Among 11 crystals that contain oxygen, a crystal is sought whose density is 4.42 g/cm³ ± 0.20 g/cm³. Candidates are calculated one by one with r2SCAN in VASP.

The mean atomic mass of each candidate, known beforehand, is given in the table.

```
candidate	structure	mean atomic mass (u)
BaNaZrBiO6	P4_2/mmc	55.65
SrTa2PbO6	P4/mmm	75.27
CaSiO3	R-3c	23.23
W2SiGeO8	C2/m	49.70
WGeO5	Pm	48.07
SrZrAl2O6	P4/mmm	32.88
Ca2CoWO6	Fm-3m	41.89
HfSi2SnO8	P2	40.11
LiScPb2O6	P-31m	56.23
LiCu3O2	Pn-3m	38.26
V3MoO8	Cm	31.40
```

Earlier results for crystals that contain oxygen show that those with a higher mean atomic mass mostly have a higher density. This guides the choice of the next candidate. SrZrAl2O6 is calculated first. Its density is 5.45 g/cm³. The result exceeds the target. The next candidate has a lower mean atomic mass: CaSiO3 (23.23 u), giving 2.79 g/cm³. A linear estimate gives about 29.14 u for the mean atomic mass required. Among the candidates not yet calculated, V3MoO8 is closest at 31.40 u. Its result is 4.55 g/cm³. With this result the crystal matches the target of 4.42 g/cm³ within the tolerance, and the search stops.